Finding a crystal with a target electron affinity among films that contain oxygen

Which of 11 films that contain oxygen has an electron affinity of 5.020 eV, within 0.090 eV? We answer this by calculating the electron affinity with PBE+D3 in GPAW 26.7.0, one candidate after the other. The crystal structures were relaxed beforehand with PBEsol, a different method from the one used for these values.

Earlier calculations have already provided the band gap of these candidates. They are listed here.

\begin{tabular}{lrrr}
\hline
candidate & crystal structure & film & band gap (eV) \\
\hline
MgO(110) & rock salt & 17.9 Å & 2.2 \\
BeO(001) & P4\_2/mnm & 9.4 Å & 5.4 \\
CdO(110) & zinc blende & 5.4 Å & 0.8 \\
CeO2(111) & fluorite & 6.2 Å & 1.9 \\
GeTe2O6(010) & P2\_1/c & 10.3 Å & 2.4 \\
Bi2SeO2(101) & I4/mmm & 11.1 Å & 1.4 \\
Si2N2O(110) & Cmc2\_1 & 9.4 Å & 3.7 \\
Al3Cu2AgO6(100) & C2/m & 12.9 Å & 0.4 \\
Lu2O3(0001) & P-3m1 & 5.6 Å & 3.4 \\
GaInO3(0001) & R-3 & 18.8 Å & 1.7 \\
Cd2H2BrClO2(11-20) & P3m1 & 9.2 Å & 2.7 \\
\hline
\end{tabular}

To choose the next candidate, the workflow relies on earlier results for films that contain oxygen: in these, a larger band gap mostly comes with a smaller electron affinity. For the first candidate, Lu2O3(0001), the calculation gives 2.870 eV. That is too low, so the next candidate has a smaller band gap: Al3Cu2AgO6(100), with 0.4 eV. It gives 5.014 eV. Its result is within the tolerance, so the search stops here with this crystal as the answer.